At which pressure does the mean nearest-neighbour distance of ZrTiPb2O6 (P4/mmm) come to 2.1350 Å, within 0.0020 Å? This was determined from PBE calculations in VASP 6.6.1. Within this study, runs can be made at 0, 3, 6, 9 and 12 GPa and at no other setting.

A first calculation at 0 GPa results in 2.1635 Å.

At this stage the result was too high. It is known that pressure usually brings the atoms closer together, so 6 GPa was chosen next, giving 2.1412 Å.

The linear estimate from the last two runs is about 7.7 GPa. Choosing the nearest setting, 9 GPa, gives 2.1312 Å.

The search ended without a match. Although the target of 2.1350 Å falls between the results for 6 GPa and 9 GPa, which are adjacent settings, both lie outside the tolerance. Of the two, 9 GPa comes closest (2.1312 Å). A straight line between them reaches the target at roughly 7.9 GPa.

For completeness, the table below gives every run described above in chronological order.

\begin{tabular}{lr}
\hline
pressure (GPa) & mean nearest-neighbour distance (Å) \\
\hline
0 & 2.1635 \\
6 & 2.1412 \\
9 & 2.1312 \\
\hline
\end{tabular}